I looked for the strain along [100] under uniaxial stress that gives ZnBe3O4 (Amm2) a mean nearest-neighbour distance of 1.6455 Å, allowing 0.0006 Å either way. The calculations use LDA in GPAW. The available runs cover -2.25, -1.5, -0.75 and 0 % and nothing in between.

At 0 % the result is 1.6499 Å. With the value too high, I used what is known from physics: stretching a crystal usually moves its atoms apart. That pointed me to -1.5 %, and the run gave 1.6436 Å. A linear estimate gives about -1.05 %. The nearest available setting is -0.75 %, and there the value is 1.6467 Å. Neither -1.5 % nor -0.75 % gives a result within the tolerance, although these neighbouring settings bracket the target of 1.6455 Å. -0.75 % is the closer of the two, with 1.6467 Å. If the value changes linearly between them, the target lies at about -1.04 %.